## Setting the mean nearest-neighbour distance of La3InN (Pm-3m) by adjusting the biaxial strain in the (001) plane

Question: for which biaxial strain in the (001) plane is the mean nearest-neighbour distance of La3InN (Pm-3m) equal to 2.8009 Å, within 0.0010 Å? I settle it with calculations at the SCAN level in VASP. Runs are only possible at 0, +1.5, +3 and +4.5 %.

A first run at 0 % yields 2.7720 Å.
+1.5 % is the next setting I try, because the value is too low and stretching a crystal usually moves its atoms apart. It yields 2.7814 Å.
A linear estimate from the last two runs puts the target at about +4.6 %. I use the nearest setting, +4.5 %, and obtain 2.8016 Å.
This is within the tolerance, so the search ends here after three runs.